Adjusting the thickness of a film with (110) faces to reach a target minimum direct gap in ZnSe (zinc blende)

For ZnSe (zinc blende), we want to find the thickness of a film with (110) faces at which the minimum direct gap comes to 3.04 eV, within 0.01 eV. We answer this with calculations using HSE06 in VASP. Before these calculations, the crystal structures had been relaxed with PBEsol. It helps to know from the start that runs are possible only at 6, 8, 10 and 12 Å and at no setting in between.

We begin at 6 Å. This first run gives 3.06 eV. With 10 Å, the next run gives 2.94 eV. We chose this setting because the first run, made at one end of the range, gave a value that was too high, which leaves only the settings on one side.

Since the target is between what we found at 6 Å and at 10 Å, we next run at 8 Å, which sits between these settings. The result is 3.04 eV. We have reached 3.04 eV within the tolerance, and the search ends here.

Here is a summary of each run in this example, in the same order as they were carried out.

<table>
<tr><th>thickness (Å)</th><th>minimum direct gap (eV)</th></tr>
<tr><td>6</td><td>3.06</td></tr>
<tr><td>10</td><td>2.94</td></tr>
<tr><td>8</td><td>3.04</td></tr>
</table>